**A search of crystals of three elements for a given maximum zone-centre phonon frequency without LO shift**

We seek, among 13 crystals of three elements, a crystal whose maximum zone-centre phonon frequency without LO shift is 152 cm⁻¹ to within 30 cm⁻¹. Each candidate is calculated in turn using SevenNet-l3i5+D3(BJ) in SevenNet 0.13.0.

For each candidate, the bulk modulus from earlier calculations is:

```
candidate        bulk modulus (GPa)
Mg2GeO4 (P-3m1)                 116
YAl3O6 (R3)                     189
MgZn3Se4 (Cm)                    59
Ga2SiO5 (Pnnm)                  128
ZnSnO3 (R3m)                    152
TaSbO5 (P2/m)                   156
HfSi5C6 (P3m1)                  195
Ga3In4As7 (R3m)                  57
Ga4Se3S (Pm)                     34
Sr2I3Br (P3m1)                   12
NaLi7O4 (Cm)                     70
Pb2I3Br (P3m1)                   13
AlInO3 (R32)                    197
```

Earlier results for crystals of three elements show that those with a higher bulk modulus mostly have a higher maximum zone-centre phonon frequency without LO shift. This guides the choice of the next candidate. The first candidate is MgZn3Se4. Its maximum zone-centre phonon frequency without LO shift comes out as 304 cm⁻¹. The value exceeds the target, so the choice moves to a lower bulk modulus. Ga4Se3S (34 GPa) gives 299 cm⁻¹. This result is too high. A crystal with a lower bulk modulus is tried next. That is Sr2I3Br, with a bulk modulus of 12 GPa. It gives 135 cm⁻¹. The condition is satisfied, and the search is complete after three runs.